### Finding the pressure that gives Ba2ZnWO6 (Fm-3m) the wanted volume per atom

We're searching for the pressure that gives Ba2ZnWO6 (Fm-3m) a volume per atom of 13.056 Å³, plus or minus 0.030 Å³, by running PBEsol in VASP 6.6.1 at several settings. The set of possible runs is limited to 0, 2, 4 and 8 GPa.

At 8 GPa, the first calculation comes out at 12.596 Å³.

The current value is too low. It is known that pressure lowers the volume per atom. Following that, the next setting is 4 GPa, with a result of 12.892 Å³.

If we draw a straight line through the last two runs, it reaches the target at about 1.8 GPa. The nearest setting we can use is 2 GPa, and that gives 13.058 Å³.

That is within the tolerance, so the search ends here, after three runs.